## Which biaxial strain in the (001) plane gives Si4GeC3 (P-43m) the wanted in-plane stress

I looked for the biaxial strain in the (001) plane that brings the in-plane stress of Si4GeC3 (P-43m) to -4.39 GPa, within 0.60 GPa, using r2SCAN in the unnamed code and trying one setting after another. I should add that I can only run the calculations at -1.6, -0.8, +0.8 and +1.6 % and at nothing in between.

I started at +1.6 % and got 4.96 GPa. Since the value was too high and more stretching needs more tensile stress, the sensible next step was -0.8 %. It gave -2.66 GPa. A straight line through the last two runs reaches the target at about -1.34 %, and the nearest setting available is -1.6 %, which gave -5.46 GPa. No setting reached the target in the end. -1.6 % and -0.8 % are neighbours among the available settings, and -4.39 GPa lies between their results, yet neither result falls within the tolerance. The closer of the two is -1.6 %, with -5.46 GPa, and a straight line between them reaches the target at about -1.29 %.